The task is to find, among 14 crystals that contain magnesium, one with a minimum direct gap of 4.6 eV, give or take 0.2 eV. Each candidate is calculated in turn with G0W0@PBE in VASP. These calculations start from structures relaxed with PBEsol.

The mean atomic mass of each candidate is known in advance, as the table shows:

```
candidate              mean atomic mass (u)
LiMgAs (half-Heusler)                    35
MgO (rock salt)                          20
LaMgScO4 (I4mm)                          39
LiMgBi (half-Heusler)                    80
Mg2OsH6 (Fm-3m)                          27
MgZn3O4 (P3m1)                           36
Mg4HfN4 (P-43m)                          37
MgCdF4 (Cmmm)                            35
MgScSe2I (P2/m)                          71
CsMgAgSe2 (P-4m2)                        85
Mg3NF3 (Pm-3m)                           21
MgZnTe2 (P3m1)                           86
MgZrB2O6 (R-3)                           23
MgAlSe2I (P2/m)                          67
```

Among crystals that contain magnesium, a higher mean atomic mass usually goes with a smaller minimum direct gap. The search uses this as a guide. The first calculation is for MgCdF4. It yields 7.9 eV. The result is too high. The next pick is MgScSe2I, with a higher mean atomic mass of 71 u. It returns 2.5 eV. The result falls short. We turn to a crystal with a lower mean atomic mass: LaMgScO4, at 39 u. Its result is 4.6 eV. It lies within the tolerance, so this is the crystal that was sought. The search took three runs.